**In search of the right biaxial strain in the (111) plane: the density of Ni3Pt (Cu3Au type)**

The aim here is to find the biaxial strain in the (111) plane at which Ni3Pt (Cu3Au type) attains a density of 13.43 g/cm³, to within 0.03 g/cm³. The answer comes from calculations with LDA, run in SIESTA 5.4.2. Calculations are available only at the following settings: -1, 0, +1 and +2 %.

Starting at 0 % gives a value of 13.62 g/cm³.

It is well established that stretching a crystal usually lowers its density. As the current result was too high, the setting +1 % was the sensible next choice, and it returned 13.44 g/cm³.

The value is acceptably close to 13.43 g/cm³, and no further runs are required.